The task is to find the biaxial strain in the (001) plane at which Ta3VO10 (Pm) has a density of 6.34 g/cm³, to within 0.01 g/cm³. The calculations use SevenNet-0 in SevenNet. Only the following settings are available for runs: -1, 0, +1 and +2 %.

The first run, at 0 %, gives 6.50 g/cm³.
Because stretching a crystal usually lowers its density, a result that is too high points toward +2 %. Running at +2 %, we obtain 6.34 g/cm³.
That is within the tolerance, and the search is complete.